### Finding the biaxial strain in the (001) plane that gives CaWO4 (I4_1/a) a chosen volume per atom

This protocol describes a search for the biaxial strain in the (001) plane at which the volume per atom of CaWO4 (I4_1/a) equals 13.115 Å³ within 0.020 Å³. All runs use PBE in Quantum ESPRESSO. For this question, only the settings -3, -2, -1 and 0 % are open to us in the runs.

The first run, at 0 %, gives 13.427 Å³. Known from physics: stretching a crystal usually gives it more volume. With the current value too high, the search moves to -1 % and obtains 13.263 Å³. The last two runs, joined by a straight line, point to roughly -1.9 %. At -2 %, the nearest setting available, the result is 13.104 Å³. The target is reached within the tolerance after three runs, and the search is complete.